# Value of biaxial strain in the (100) plane giving a required minimum direct gap for GaIn3S4 (Cm)

For GaIn3S4 (Cm), the biaxial strain in the (100) plane is varied until the minimum direct gap is 1.98 eV within 0.04 eV. All runs use TPSSh in VASP 6.6.1. Geometries come from a prior relaxation with r2SCAN+D3(BJ). No settings other than -2, -1, 0, +1 and +2 % are available for runs.

The search starts at 0 %, with a result of 1.58 eV. Too low, with no direction known from one run. A second run at +1 % yields 1.38 eV.

By a straight line through the last two runs, the target lies near -2.0 %. At -2 %, the nearest available setting, the result is 1.99 eV. The result is within the tolerance, and the search stops.